At which pressure does ZnSnO2 (P4mm) have a band gap of 1.07 eV, within 0.04 eV? To find out, we run PBE+D2 calculations in ABINIT 10.8.3 at several settings. All structures had been relaxed with rev-vdW-DF2 before the properties were calculated with a different method. Calculations are available only at 0, 1.5, 3 and 6 GPa, so the answer has to be chosen from among these settings.

At 0 GPa, the first run gives a value of 1.51 eV. We started at one end of the available settings, and the value there is too high. Only the settings on the opposite side can help, so the next run uses 1.5 GPa and yields 1.31 eV. A linear estimate based on the last two runs gives about 3.3 GPa. The nearest possible setting, 3 GPa, yields 1.06 eV. The result agrees with 1.07 eV to within the tolerance, and no further runs are needed.